Which strain along [110] under uniaxial stress gives SiC (zinc blende) the wanted volume per atom

Here I determine the strain along [110] under uniaxial stress at which SiC (zinc blende) reaches a volume per atom of 10.602 Å³, within 0.010 Å³, by calculation with vdW-DF-cx in SIESTA. Only the following settings can be computed: 0, +1, +2 and +3 %.

I start at 0 %, which gives 10.574 Å³. The result is too low. I know that stretching a crystal usually gives it more volume, so the next setting is +2 %. It gives 10.720 Å³. The target lies between the results at 0 % and +2 %, so I try +1 %, which lies between them. It gives 10.648 Å³. The results for 0 % and +1 % lie on either side of the target of 10.602 Å³, and there is no setting between them. Neither is within the tolerance. The closer one is 0 %, with 10.574 Å³. By linear interpolation the target corresponds to about +0.4 %.

For reference, here are all the runs described above, in the order they were carried out.

```
strain (%)	volume per atom (Å³)
0	10.574
2	10.720
1	10.648
```